**Identifying a crystal with a specified surface energy among films with (11-20) faces**

The question is which of 12 films with (11-20) faces has a surface energy within 0.09 J/m² of 0.36 J/m². PBE calculations in SIESTA are done for one candidate at a time.

Earlier calculations provide the mean nearest-neighbour distance for all candidates, as listed below.

```
candidate        crystal structure   film  mean nearest-neighbour distance (Å)
YScO3(11-20)                  P3m1  7.1 Å                               2.0741
NiS(11-20)               NiAs type  5.1 Å                               2.2520
TaN(11-20)                 WC type  5.8 Å                               2.1215
NaBeAs(11-20)             P6_3/mmc  9.6 Å                               2.4016
MoN(11-20)                 WC type  8.5 Å                               2.1295
NiPdTeSe(11-20)               P3m1  5.9 Å                               2.5009
CuAgBr2(11-20)                 R3m  4.2 Å                               2.4708
NbSbF(11-20)                   R3m  6.1 Å                               2.3223
Bi(11-20)                     R-3m  9.2 Å                               3.0869
Ti2O(11-20)              CdI2 type  7.4 Å                               2.0454
BaGaCu2(11-20)                R-3m  8.7 Å                               2.6863
LiCuS(11-20)              P6_3/mmc  9.7 Å                               2.3325
```

For films with (11-20) faces, earlier results indicate that the surface energy is mostly lower when the mean nearest-neighbour distance is larger. This rule guided the next choice.

1. The search begins with TaN(11-20), which gives 3.15 J/m².
2. The value is above the target, and Bi(11-20), with a larger mean nearest-neighbour distance of 3.0869 Å, is tried next. It gives 0.34 J/m².

With this result the search is complete: this crystal is the one required.